## Pressure as a route to a target lattice parameter b in Sc3AlGa2N6 (Cm)

For Sc3AlGa2N6 (Cm), we seek the pressure at which the lattice parameter b comes to 3.3734 Å within 0.0030 Å, using r2SCAN calculations in the unnamed plane-wave code. Calculations are available only at 0, 4, 8, 12 and 16 GPa, so the answer must be chosen from these settings.

The first run, at 16 GPa, gives 3.3058 Å. Because pressure usually shortens the lattice parameters, a value that is too low calls for a move to 12 GPa. That setting gives 3.3190 Å. From a linear estimate based on the last two runs, the target should lie near -4.5 GPa. The run at 0 GPa, the nearest available setting, gives 3.3715 Å. This meets the target of 3.3734 Å within the tolerance, and no further runs are needed.

The table that follows gives each run in turn, from first to last.

```
pressure (GPa),b (Å)
16,3.3058
12,3.3190
0,3.3715
```